ZrHf3Si4S4 (I4mm): matching a target volume per atom by adjusting the biaxial strain in the (100) plane

The question here is at which biaxial strain in the (100) plane the volume per atom of ZrHf3Si4S4 (I4mm) reaches 16.137 Å³, within 0.030 Å³. We answer it with CHGNet 0.3.0+D3(BJ) calculations in the chgnet package. Runs can be done at -1.6, -0.8, 0, +0.8 and +1.6 %, but not at any setting in between or beyond.

At 0 %, the first result is 16.430 Å³. The value we have is too high, and we know that stretching a crystal usually gives it more volume. That points us to -0.8 %. This run gives 16.282 Å³. From a straight line through the two latest results, the target should be reached at about -1.58 %. Running at -1.6 %, the nearest option, gives 16.152 Å³. That meets the target of 16.137 Å³. The search is complete after three runs.

The following table gathers the runs above, listed in the sequence in which they were performed.

| strain (%) | volume per atom (Å³) |
|---|---|
| 0 | 16.430 |
| -0.8 | 16.282 |
| -1.6 | 16.152 |